A band gap of 0.719 eV, within 0.040 eV, is targeted for WSnO5 (Pm) by varying the strain along [100] under uniaxial stress. All runs were made in GPAW with PBEsol. The available settings are limited to -2.4, 0, +1.2 and +2.4 %.

The initial run was done at 0 % and yields 0.312 eV.

Too low a value is obtained. To find the direction, a further run was made at -2.4 %, with a result of 0.000 eV.

From a straight line through the two most recent results, the target should be met near +3.1 %. The run was made at +2.4 %, the nearest possible setting, giving 0.737 eV.

That lies within the tolerance, and no further runs were needed.